Here's the question. At what biaxial strain in the (0001) plane does the minimum direct gap of LiSbTe2 (R-3m) reach 0.889 eV, within 0.009 eV? We answer it with PBE calculations in VASP 6.6.1. The choices are -3, -2, -1 and 0 %. Those are the only settings we can run.

We start at 0 %. That gives 0.773 eV.

The first run used the extreme setting. Its value came out too low. That leaves one direction. We try -2 % and get 0.893 eV.

This one is within the tolerance. So we are finished. It took two runs.